This entry searches 14 crystals that contain boron for a transverse speed of sound of 8.3 km/s, allowing a deviation of 0.1 km/s. Each candidate is calculated separately with PET-OMat-S in UPET. For each of the candidates, the volume per atom is already known from previous calculations and is shown below.

| candidate | structure | volume per atom (Å³) |
|---|---|---|
| FeCoB2 | Amm2 | 7.86 |
| AlGa2B2P5 | R3m | 17.04 |
| InBSbN | R3m | 17.74 |
| AlB2AsP2 | I-4m2 | 15.32 |
| FeCo2NiB4 | Amm2 | 7.87 |
| FeNiB8 | C2/m | 7.55 |
| B4PN3 | Amm2 | 7.38 |
| B7As2P3N2 | Imm2 | 10.59 |
| FeNi3B2 | Fmm2 | 8.81 |
| B8Bi3SbAs4 | I-4m2 | 17.00 |
| FeCoNi2B4 | Pmm2 | 7.93 |
| MnWB2 | Amm2 | 9.52 |
| FeCoB2 | Pmma | 7.86 |
| WB2 | P6/mmm | 8.92 |

For crystals that contain boron, previous results indicate that the transverse speed of sound is mostly lower where the volume per atom is larger. The choice of the next candidate is based on this trend.

The first calculation concerns FeCoNi2B4, and the result is 4.2 km/s. This is too low, so a crystal with a smaller volume per atom is taken next: B4PN3, whose volume per atom is 7.38 Å³. It gives 8.3 km/s. This crystal therefore meets the requirement, and the search ends.